A hunt through crystals of space group C2 that contain phosphorus for a target minimum direct gap

Out of 15 crystals of space group C2 that contain phosphorus, which one comes to a minimum direct gap of 0.77 eV, within 0.07 eV? We check the candidates one after another with r2SCAN in VASP. From previous calculations, the candidates have these values of formation energy:

```
candidate   formation energy (eV/atom)
Cd4P6ICl                       -0.4182
Zn2Ge2AsP3                     -0.2693
B5As2P3                        -0.3339
Zn2Sn2As3P                     -0.2650
Ga5As2P3                       -0.4926
Sc2In2P3F3                     -1.8925
Mg2Ge2Sb3P                     -0.1818
AlGa2P3                        -0.5942
MgBe3Ge4P8                     -0.3138
Ga2In3P5                       -0.4183
Ga3AsP2O12                     -2.1225
Zn2Ge2Sb3P                     -0.0839
Al8Sb4As3P                     -0.4319
In5As2P3                       -0.3777
Zn2Si2As3P                     -0.3079
```

For crystals of space group C2 that contain phosphorus, earlier results show that formation energy and minimum direct gap tend to move in opposite directions: a higher formation energy mostly means a smaller minimum direct gap. We use this to pick the next candidate.

We start with Ga5As2P3, which comes out at 1.77 eV. That is too high, so the next pick has a higher formation energy: Zn2Ge2Sb3P, at -0.0839 eV/atom. It gives 0.43 eV. The last two results, joined by a straight line, reach the target at a formation energy of about -0.1876 eV/atom. Among the remaining crystals, Mg2Ge2Sb3P is nearest with -0.1818 eV/atom, giving 0.90 eV. The trail ends here without a match. The pattern in the data points to a formation energy somewhere between -0.1818 eV/atom and -0.0839 eV/atom, but no candidate that is still untested lies in that range. Of the crystals we did try, Mg2Ge2Sb3P came nearest, with 0.90 eV.